### GaCuO2 (R-3m): adjusting the pressure to match a given lattice parameter a

Here is a search problem. For GaCuO2 (R-3m), at which pressure does the lattice parameter a come to 2.913 Å within 0.007 Å? The runs use PET-OMAD-S in UPET 0.3.1. Only the settings 0, 2.5, 5 and 10 GPa are open to us, so we work with these.

Run one is at 0 GPa and yields 2.971 Å. So far the result is too high. Here it helps that pressure usually shortens the lattice parameters. Following that, we move to 2.5 GPa, which gives 2.951 Å. The last two runs define a straight line that meets the target at around 7.3 GPa. At 5 GPa, the closest setting, we get 2.932 Å. Since the last change went the right way but not far enough, the next setting is 10 GPa. It gives 2.898 Å. Settings 5 GPa and 10 GPa sit next to each other and bracket the target of 2.913 Å, but both results fall outside the tolerance. So there is no setting to report, only the closest one, 10 GPa, which gives 2.898 Å. Interpolating linearly between the two gives an estimate of about 7.8 GPa.